Goal: the biaxial strain in the (10-10) plane that brings the band gap of KIO3 (R3m) to 2.106 eV, within 0.008 eV. Each run is a calculation with r2SCAN in Quantum ESPRESSO. All structures had first been relaxed using PBEsol. The calculations can be set up at -0.8, 0, +0.8 and +1.6 %, and at no other settings.

The first run, at 0 %, gives 2.056 eV. The value is too low, but one point does not show the direction. I try +1.6 % next, which gives 2.160 eV. The straight line through the two latest points crosses the target at roughly +0.77 %. At +0.8 %, the nearest setting, the value is 2.104 eV. The result is within the tolerance, so no further runs are needed. The search took three runs in total.

Below is the full list of these runs, in the order in which they were run.

| strain (%) | band gap (eV) |
|---|---|
| 0 | 2.056 |
| 1.6 | 2.160 |
| 0.8 | 2.104 |